### The biaxial strain in the (001) plane at which CoSbS (P2_13) reaches the wanted mean nearest-neighbour distance

To find the biaxial strain in the (001) plane that gives CoSbS (P2_13) a mean nearest-neighbour distance of 2.3164 Å (within 0.0030 Å), I ran GPAW with PBEsol at several settings. The calculations can only be done at -2.4, -1.6, -0.8 and 0 %, so those are the values to pick from.

I started at 0 %. That gave 2.3565 Å. We are too high at this point. It is known that stretching a crystal usually moves its atoms apart. That points to −1.6 %, which gives 2.3242 Å. The last step moved toward the target without reaching it. A run further along, at −2.4 %, gave 2.3089 Å. Between −2.4 % and −1.6 % there is no other setting. The target of 2.3164 Å is between their results, yet neither is within the tolerance. So I stop here. The closest is −2.4 %, at 2.3089 Å. Interpolating gives about −2.01 %.